Target: a change in volume per atom of 0.4 %, within 0.1 %, among 14 point defects in crystals that contain iodine. Candidates were calculated one by one with PBE+D3(BJ) in Quantum ESPRESSO.

The distance to the site's neighbours of each candidate is already known from earlier calculations:

| candidate | crystal structure | defect | mean distance to neighbours (Å) |
|---|---|---|---|
| BiI | C2/m | Te-doped, cell of 24 atoms | 2.96 |
| Cd2Hg2I5Cl3 | Pmm2 | Al-doped, cell of 24 atoms | 2.56 |
| CdHgI4 | P-4m2 | 12.5% Te | 2.78 |
| HgIBr | P-4m2 | 12.5% Te | 2.72 |
| MgCdI2Br2 | Pmm2 | 25% Te | 2.78 |
| SbSeI | Pnma | Br-doped, cell of 24 atoms | 2.97 |
| CdI2 | P3m1 | 16.7% Se | 2.74 |
| Sb2SeSI2 | P2_1/m | 25% Pb | 3.11 |
| BeI2 | Ibam | 10% B | 2.39 |
| CuI | P3m1 | 5.56% Te | 2.57 |
| BiSI | Pnma | Se-doped, cell of 24 atoms | 2.81 |
| SbSI | Pnma | Bi-doped, cell of 24 atoms | 2.75 |
| Bi2TeI | R-3m | 25% Br | 2.96 |
| SbI4 | Imma | Pb-doped, cell of 30 atoms | 3.21 |

The choice is guided by earlier results for point defects in crystals that contain iodine: in these, a larger distance to the site's neighbours usually comes with a larger change in volume per atom.

The search starts with Se-doped BiSI, giving 1.0 %.

Above the target, hence a smaller distance to the site's neighbours: Bi-doped SbSI, with 2.75 Å, gives 0.5 %.

This is the crystal sought, so the search ends here.